This search covers 14 crystals of three elements. The target maximum zone-centre phonon frequency without LO shift is 131 cm⁻¹, with a tolerance of 30 cm⁻¹. One candidate at a time is calculated with MACE-MPA-0, using MACE 0.3.16.

The mean atomic mass of all candidates is already available. It is listed below.

\begin{tabular}{lrr}
\hline
candidate & structure & mean atomic mass (u) \\
\hline
HfTaSi2 & P4/mmm & 103.9 \\
CrBe2Co & Heusler & 32.2 \\
Ta3MoSi2 & Fmm2 & 115.8 \\
Ca2Ir2O5 & P4/mmm & 60.5 \\
Cu2AgSn & Pmm2 & 88.4 \\
La4S5O & Cm & 73.2 \\
LaCd2Ge2 & P-3m1 & 101.8 \\
ZnBeTe2 & P3m1 & 82.4 \\
Sc5GaN6 & P-3m1 & 31.5 \\
Ga3SbAs4 & P3m1 & 78.8 \\
In3Te2S & P-3m1 & 105.3 \\
TaNb4N5 & Amm2 & 62.3 \\
Si2PbN4 & Pm & 45.6 \\
Fe3CoNi8 & C2/m & 58.0 \\
\hline
\end{tabular}

Earlier results for crystals of three elements help here. In them, mean atomic mass and maximum zone-centre phonon frequency without LO shift mostly move in opposite directions. The choice of candidate follows from this.

1. The first candidate is CrBe2Co. Its maximum zone-centre phonon frequency without LO shift comes out at 524 cm⁻¹.
2. The result is too high. The search moves to a higher mean atomic mass. The next candidate is Ga3SbAs4, at 78.8 u. It yields 244 cm⁻¹.
3. A straight line through the last two results puts the target at a mean atomic mass of about 97.6 u. Among the remaining candidates, LaCd2Ge2 comes nearest, at 101.8 u. It gives 134 cm⁻¹.

This crystal meets the target within the tolerance. No further candidates are needed.